Among 15 crystals with the Heusler structure, we look for a crystal whose Young's modulus equals 138.0 GPa within 6.0 GPa. Each candidate is calculated in turn with PET-OMat-S in UPET.

For each candidate, the mean nearest-neighbour distance is known from earlier calculations and appears in the table below.

\begin{tabular}{lr}
\hline
candidate & mean nearest-neighbour distance (Å) \\
\hline
Sc2CuAg & 2.9022 \\
KNa2Bi & 3.4553 \\
AlCo2Ag & 2.5661 \\
KNa2P & 3.1477 \\
KNa2As & 3.2248 \\
AlFe2Si & 2.4265 \\
NbV2W & 2.7058 \\
TbGaAg2 & 2.9640 \\
Cr2GaCo & 2.5403 \\
TiCo2Mo & 2.5963 \\
LiGa2Ru & 2.6279 \\
KLi2Sb & 3.1242 \\
FeCo2Si & 2.4328 \\
KNa2Sb & 3.3819 \\
ZnNi2Pb & 2.6819 \\
\hline
\end{tabular}

The choice follows a trend from earlier results for crystals with the Heusler structure: those with a larger mean nearest-neighbour distance mostly show a lower Young's modulus.

Starting with TbGaAg2, we find a Young's modulus of 35.3 GPa.

This is too low, so we turn to a crystal with a smaller mean nearest-neighbour distance: FeCo2Si, with 2.4328 Å, gives 177.1 GPa.

The straight line through the last two results meets the target at a mean nearest-neighbour distance of about 2.5793 Å, so AlCo2Ag, with 2.5661 Å, comes next. It gives 110.2 GPa.

A linear estimate from the last two points suggests a mean nearest-neighbour distance near 2.5107 Å. The closest remaining candidate is Cr2GaCo, at 2.5403 Å, giving 138.9 GPa.

This crystal meets the requirement, and no further candidates need checking.